**Exercise: the strain along [1-100] under uniaxial stress that gives WMoTeSe3 (P3m1) a chosen minimum direct gap**

At what strain along [1-100] under uniaxial stress is the minimum direct gap of WMoTeSe3 (P3m1) equal to 1.12 eV, within 0.01 eV? We answer with LDA runs in GPAW 26.7.0. The available settings are limited to -2.25, -1.5, -0.75 and 0 %.

A first run at 0 % yields 1.04 eV. The first run, at an end of the range, falls short, so the remaining candidates all lie on one side of it. The next, −1.5 %, yields 1.12 eV. The result meets the target 1.12 eV within the tolerance, so no further run is needed.